The task is to find the biaxial strain in the (10-10) plane at which Cr2AlC (P6_3/mmc) has an in-plane stress of −4.979 GPa, within 1.000 GPa. The calculations use LDA in CP2K 2026.2. Results can be obtained at -2, -1, +1 and +2 % only.

The first run, at +2 %, gives 8.814 GPa. So far the value is too high. It is known that more stretching needs more tensile stress. This points to −1 % as the next setting. The result is −4.950 GPa. This meets the target of −4.979 GPa. The search took two runs.